Search among crystals that contain calcium for a target formation energy

Calculations with r2SCAN in VASP were run on 14 crystals that contain calcium, one at a time, to find one whose formation energy reached −2.2897 eV/atom within 0.1000 eV/atom.

Known from previous calculations, the volume per atom of the candidates was as follows.

| candidate | volume per atom (Å³) |
|---|---|
| CaTaNO2 (P4mm) | 13.43 |
| CaTiO3 (I4/mcm) | 11.25 |
| CaHfPb2O6 (P4mm) | 14.63 |
| CaBAs (C2/m) | 21.51 |
| Ca2SnPI3 (P4/mmm) | 34.22 |
| CaMg2CdTe4 (Cm) | 36.67 |
| CaAuSb (P6_3mc) | 25.26 |
| CaGe2Sn (P4/mmm) | 22.26 |
| Ca3PCl3 (Pm-3m) | 26.27 |
| BaCaGe2H4O8 (I-4) | 11.50 |
| CaTe2 (Pa-3) | 36.32 |
| CaBe3O4 (I-42m) | 8.72 |
| Ca3SnSe4 (Pm-3m) | 26.54 |
| CaHfAl2O6 (P4/mmm) | 9.64 |

Earlier results for crystals that contain calcium showed that those with a larger volume per atom mostly had a higher formation energy. This guided the choice of candidates. Run 1 was on CaGe2Sn. The formation energy came to −0.2057 eV/atom. The last result was above the target. Next was CaBe3O4, chosen for its smaller volume per atom of 8.72 Å³, and it gave −2.7569 eV/atom. From a straight line through the last two points, the target lay at a volume per atom of about 11.20 Å³. CaTiO3, at 11.25 Å³, was the closest match left, and it gave −3.4713 eV/atom. Against the rule of thumb, the value for CaTiO3 moved further from the target. So the volume per atom was not the only factor, and the search continued. Since the value was too low, the next candidate needed a larger volume per atom. CaBAs, at 21.51 Å³, was run and gave 0.1519 eV/atom. Fitting a straight line to the last two results pointed to a volume per atom of about 14.60 Å³. Next was CaHfPb2O6, with 14.63 Å³, the nearest available. Result: −2.3191 eV/atom. Its result lay within the tolerance, so this was the crystal looked for. The search ended after five runs.